A target maximum gap near the Fermi level among point defects in crystals that contain germanium

Target: a maximum gap near the Fermi level of 0.26 eV, give or take 0.06 eV. Candidates: 9 point defects in crystals that contain germanium. Method: PBE in CP2K, one crystal per run.

For every candidate, the distance to the site's neighbours is available from earlier calculations. They are listed below.

```json
[
  {"candidate": "Hf2GeSnO8", "crystal structure": "Immm", "defect": "Sc-doped, cell of 36 atoms", "mean distance to neighbours (Å)": 2.11},
  {"candidate": "GeO2", "crystal structure": "P4_2/mnm", "defect": "12.5% F, −1.6% biaxial strain in the (001) plane", "mean distance to neighbours (Å)": 2.09},
  {"candidate": "SiGe", "crystal structure": "R3m", "defect": "Al-doped, +0.5% biaxial strain in the (0001) plane, cell of 32 atoms", "mean distance to neighbours (Å)": 2.44},
  {"candidate": "HfGeO4", "crystal structure": "Cmmm", "defect": "6.25% F, −0.8% biaxial strain in the (010) plane", "mean distance to neighbours (Å)": 2.08},
  {"candidate": "SiGe2Sn", "crystal structure": "P3m1", "defect": "5.56% P", "mean distance to neighbours (Å)": 2.55},
  {"candidate": "SiGeO4", "crystal structure": "Cmmm", "defect": "Al-doped, +1% biaxial strain in the (001) plane, cell of 24 atoms", "mean distance to neighbours (Å)": 1.89},
  {"candidate": "Si3Ge", "crystal structure": "Pm", "defect": "Al-doped, cell of 24 atoms", "mean distance to neighbours (Å)": 2.44},
  {"candidate": "GeSnTeS", "crystal structure": "R3m", "defect": "14.3% P", "mean distance to neighbours (Å)": 2.82},
  {"candidate": "Ge3N4", "crystal structure": "P6_3/m", "defect": "Al-doped, cell of 28 atoms", "mean distance to neighbours (Å)": 1.86}
]
```

The choice is guided by earlier results for point defects in crystals that contain germanium, in which a larger distance to the site's neighbours mostly meant a smaller maximum gap near the Fermi level.

1. Starting with Sc-doped Hf2GeSnO8, we get a maximum gap near the Fermi level of 1.83 eV.
2. Too high. So next a crystal with a larger distance to the site's neighbours: SiGe2Sn with 5.56% P, whose distance to the site's neighbours is 2.55 Å. It gives 0.24 eV.

This is the crystal that was sought, with a value matching 0.26 eV.